For BaTiO3 (R3m), which biaxial strain in the (0001) plane gives a minimum direct gap of 4.350 eV? Within 0.030 eV is close enough. Calculations with HSE06 in VASP 6.6.1 will tell. Before these calculations, each crystal structure had been relaxed with PBE. The available settings are -3, -1.5, 0, +1.5 and +3 %. No others can be run.

We start at +3 %. The result is 4.743 eV. The first setting was the outermost one available. Its value was too high. So the remaining choices all lie on one side. We try +1.5 % next and obtain 4.674 eV. That step went the right way but not far enough. We go further, to 0 %. This gives 4.539 eV. A linear estimate from the last two points puts the target near −2.1 %. We run at −1.5 %, the closest setting on offer, and get 4.357 eV. The target is met, so the search finishes.

Here are all the runs from this section, listed in the order they were made.

```
strain (%),minimum direct gap (eV)
3,4.743
1.5,4.674
0,4.539
-1.5,4.357
```